Using SevenNet-l3i5+D3(BJ) in SevenNet, we searched for the biaxial strain in the (111) plane at which the in-plane stress of Si3N4 (I-43d) equalled 2.83 GPa within 0.60 GPa. The available settings were -1, -0.5, +0.5 and +1 %, and no calculations were made between or beyond them.

At -1 %, the first calculation gave -6.38 GPa. Given a value that was too low, and given that more stretching needs more tensile stress, the search moved to -0.5 %. The calculation returned -3.14 GPa. From the last two runs, a linear estimate put the target at about +0.42 %. The nearest setting we could use was +0.5 %. It gave 3.02 GPa. This was within the tolerance of the target, and the search ended after three runs.